**Tuning ZnS (wurtzite) to a target minimum direct gap by way of the shear strain between [11-20] and [1-100]**

This search looks for the shear strain between [11-20] and [1-100] that brings the minimum direct gap of ZnS (wurtzite) to 2.23 eV, within 0.01 eV, using PBE in SIESTA. Calculations are available at 0, +1.2, +2.4 and +3.6 % and at no other settings.

Starting at 0 %: 2.26 eV. The first run used an extreme setting and gave a value that is too high, so only settings on one side remain. Next is +2.4 %, which gives 2.20 eV. A linear estimate from the last two runs points to about +1.2 %. The closest available setting, +1.2 %, gives 2.23 eV. Close enough to 2.23 eV, and the search stops here.